### Which of the crystals that contain magnesium has the wanted minimum direct gap

Which of 10 crystals that contain magnesium has a minimum direct gap of 2.13 eV, within 0.10 eV? We calculate the minimum direct gap one candidate at a time with r2SCAN in VASP 6.6.1. The relaxed structures come from PBEsol.

For all candidates, the mean atomic mass is known in advance:

| candidate | mean atomic mass (u) |
|---|---|
| MgCdTeS (P3m1) | 74 |
| MgZrB2O6 (R-3) | 23 |
| MgGeO3 (R32) | 29 |
| Mg2CdO3 (C2/m) | 35 |
| MgZnF4 (Cmmm) | 28 |
| MgZnTe2 (Cm) | 86 |
| MgZnTe2 (P3m1) | 86 |
| Li6MgCl8 (Fm-3m) | 23 |
| Mg2ZrTiO6 (I4/m) | 28 |
| MgCdS2 (R3m) | 50 |

Earlier results for crystals that contain magnesium show that a higher mean atomic mass mostly goes with a smaller minimum direct gap. This guides the choice.

For Li6MgCl8, the first candidate, the minimum direct gap is 7.05 eV. This is too high, so we pick a crystal with a higher mean atomic mass: MgZnTe2 (Cm), at 86 u. It gives 2.14 eV. That matches 2.13 eV. The search ends after two runs.